**Setting the minimum direct gap of GaSe (P6_3/mmc) by adjustment of the biaxial strain in the (0001) plane**

At what biaxial strain in the (0001) plane does the minimum direct gap of GaSe (P6_3/mmc) come to 0.370 eV, within a tolerance of 0.030 eV? This is settled by calculations at the PBE+D3(BJ) level in CP2K 2026.2. Calculations are, however, available only at -1, 0, +1 and +2 %, so the answer must be drawn from these settings alone.

The first run, at 0 %, gives 0.822 eV. As the value is above the target and the direction is not yet known, a second point is taken at +1 %, giving 0.585 eV. On a linear estimate, the target should be met at approximately +1.9 %. The closest setting on offer is +2 %, and there the result is 0.368 eV. The result lies within the tolerance, so no further runs are needed.